Biaxial strain in the (001) plane as a control parameter for the density of LaTaO4 (Pbca)

Calculations with HSE06 in the unnamed code are used to locate the biaxial strain in the (001) plane at which LaTaO4 (Pbca) has a density of 7.86 g/cm³, within 0.02 g/cm³. Calculations are available only at -2.4, -1.2, 0, +1.2 and +2.4 %.

A first calculation at 0 % yields 7.68 g/cm³. It is known that stretching a crystal usually lowers its density. Given a result that is too low, the search continued with -1.2 %, which gave 7.77 g/cm³. A linear estimate from the last two runs places the target near -2.4 %. The closest setting that can be used is -2.4 %, and it yields 7.86 g/cm³. The value falls within the tolerance, which ends the search after three runs.